Matching a target work function within a set of films with (0001) faces

We search 10 films with (0001) faces for one with a work function of 3.497 eV within 0.070 eV, calculating work function with PBEsol in the unnamed plane-wave code for one candidate at a time. The mean nearest-neighbour distance of the candidates, known from previous calculations, is listed below.

```
candidate        crystal structure                     film  mean nearest-neighbour distance (Å)
Fe6SiSn(0001)                    –   8 Å, Si at the surface                               2.4621
La2Lu3(0001)                     –  13 Å, La at the surface                               3.3809
Th2Cd3Ag3(0001)                  –  10 Å, Ag at the surface                               2.9326
Al4CoIr2(0001)                R-3m                    6.6 Å                               2.4709
IrRu(0001)                       –   9 Å, Ir at the surface                               2.6151
Pr(0001)                         –   8 Å, Pr at the surface                               3.1141
RhRu(0001)                       –   9 Å, Rh at the surface                               2.6010
MoPb2(0001)                 P6_222                   15.1 Å                               2.8613
Cu2Sn3(0001)              P6_3/mmc                   12.6 Å                               2.6231
Pt2Sn3(0001)              P6_3/mmc                    6.5 Å                               2.6956
```

The selection is guided by earlier results for films with (0001) faces: in these, the work function mostly falls as the mean nearest-neighbour distance rises.

The search starts with Fe6SiSn(0001): 4.685 eV.

This is above the target, so the next candidate has a larger mean nearest-neighbour distance: Th2Cd3Ag3(0001), with a mean nearest-neighbour distance of 2.9326 Å. It gives 3.733 eV.

A linear estimate in mean nearest-neighbour distance gives about 3.0492 Å. The best match left is Pr(0001) (3.1141 Å), with 3.513 eV.

With this result, the crystal matching the target of 3.497 eV is found.